Problem: at which biaxial strain in the (0001) plane does the mean nearest-neighbour distance of SiGe5Sn2 (R3m) reach 2.5072 Å, within 0.0010 Å? Calculations with PBEsol in VASP answer this. Runs can be done only at -3, -2, -1 and 0 %.

At -3 %, the first run gives 2.4837 Å. Next step: -1 %, chosen because the value is too low and stretching a crystal usually moves its atoms apart. This run gives 2.5030 Å. Right direction, too short a step: 0 % is tried next and gives 2.5098 Å. Neither -1 % nor 0 % gives a result within the tolerance, although the target of 2.5072 Å lies between them and no setting exists in between. The nearer one is 0 %, which gives 2.5098 Å. Interpolating linearly, the target would be reached at about -0.4 %.